For In2PI (P-6m2), the pressure giving a volume per atom of 30.164 Å³ (within 0.400 Å³) is determined by a series of rev-vdW-DF2 runs in VASP. No settings other than 0, 1, 2 and 4 GPa were considered in the runs.

A first run at 1 GPa gives 35.405 Å³. So far the value is too high. 4 GPa is tried next, since pressure lowers the volume per atom. It gives 29.924 Å³. The target of 30.164 Å³ is met within the tolerance, and the search is stopped.